At which thickness of a film with (010) faces does the ionisation energy of Zn3HgS4 (Cm) come to 6.20 eV, within 0.01 eV? I answered this with calculations using PBEsol+D3(BJ) in GPAW. All calculations used structures that had previously been relaxed with PBEsol. Only 3.9, 5.8, 7.7 and 9.6 Å can be used as settings.

Starting at 5.8 Å, I obtain 6.11 eV. This is below the target, and a single run does not show which way to go, so I made a second run at 9.6 Å. It gives 5.97 eV. The last step went in the wrong direction, so I moved to the other side, to 3.9 Å. It gives 6.19 eV. That is close enough to the target of 6.20 eV, and no further runs were needed.